## Which biaxial strain in the (001) plane gives the density we want for HfMoSi (Pnma)

The question for this entry: at which biaxial strain in the (001) plane does the density of HfMoSi (Pnma) reach 9.61 g/cm³, within 0.02 g/cm³? We answer it with SevenNet-l3i5 calculations in SevenNet 0.13.0. Runs are possible only at 0, +1.5, +3 and +4.5 %.

We start at 0 % and get 10.05 g/cm³. The value so far is too high. Since stretching a crystal usually lowers its density, the next setting to try is +1.5 %, which gives 9.90 g/cm³. Drawing a straight line through the last two points puts the target near +4.4 %. So we go to +4.5 %, which gives 9.61 g/cm³. This is close enough to the target of 9.61 g/cm³, and the search stops after three runs.